**Selecting among crystals of four elements by effective electron mass**

To find which of 8 crystals of four elements has an effective electron mass of 0.30 mₑ within 0.01 mₑ, candidates are calculated singly with PBE+D3(BJ) in CP2K 2026.2. Structures used here come from an earlier relaxation with PBEsol.

The following values of band gap come from earlier calculations on the candidates.

| candidate | structure | band gap (eV) |
|---|---|---|
| Al3In2BN6 | P1 | 2.4 |
| Al2Ga3InN6 | Cm | 1.8 |
| Mg3CdH6F2 | Amm2 | 2.8 |
| Al2GaSb2As | Imm2 | 0.6 |
| NaSbTeSe | R3m | 0.8 |
| Na2HIO | Pnma | 3.4 |
| AlGa2InO6 | R3 | 2.6 |
| SiGe2SnO8 | C2/m | 1.7 |

Earlier results for crystals of four elements show that those with a larger band gap mostly have a larger effective electron mass. This trend guided the choice of candidates. First, SiGe2SnO8 is calculated: 0.25 mₑ. This is too low, so a crystal with a larger band gap is next: Al3In2BN6, at 2.4 eV. It gives 0.30 mₑ. This crystal meets the target of 0.30 mₑ, so the search stops here.